Question: at which isotropic strain does the pressure of BN (zinc blende) reach 22.5 GPa, within 4.0 GPa? Calculations with PBEsol in the unnamed plane-wave code answer it. Runs are possible only at the following settings: -5.06, -4, -1.83 and +0.88 %.

First run: -5.06 %, giving 79.5 GPa.

The result so far is too high. As compressing the lattice raises the pressure, the search moves to -1.83 %, which yields 23.6 GPa. The run at -1.83 % gives 23.6 GPa and meets the target. In all, two runs were needed.